### A search for minimum direct gap among crystals of space group Cc

Among 8 crystals of space group Cc, which one reaches a minimum direct gap of 1.92 eV, within 0.01 eV? Calculations with r2SCAN in VASP 6.6.1 go through them one at a time.

Each candidate's formation energy is available from earlier work, summarised here:

| candidate | formation energy (eV/atom) |
|---|---|
| SiGeSnSe6 | −0.36 |
| AgHgPS3 | −0.21 |
| AgHgBiS3 | −0.27 |
| Cu2GeS3 | −0.42 |
| AgHgAsS3 | −0.20 |
| SiO2 | −3.05 |
| AgHgSbS3 | −0.24 |
| Al3GaP4 | −0.69 |

Previous results for crystals of space group Cc point to a simple pattern. Where the formation energy is higher, the minimum direct gap is mostly smaller, and the search follows that. We start with SiO2. Its minimum direct gap comes out at 6.34 eV. That is too high, so a crystal with a higher formation energy is next: Al3GaP4, whose formation energy is −0.69 eV/atom. It gives 1.92 eV. This crystal fits the target, and the search ends here.